For AlBN2 (R3m), which biaxial strain in the (0001) plane gives a density of 3.24 g/cm³ within 0.01 g/cm³? Calculations with LDA in VASP answer this. We can run at -1.5, 0, +1.5 and +3 % and at no other setting.

Run 1 at -1.5 % gives 3.50 g/cm³. The last result was too high. The next step follows because stretching a crystal usually lowers its density. It is +1.5 %, which gives 3.32 g/cm³. A straight line through the last two runs reaches the target at about +2.8 %. The nearest available setting is +3 %. It gives 3.24 g/cm³. The run at +3 % gives 3.24 g/cm³. This is within tolerance. Done in three runs.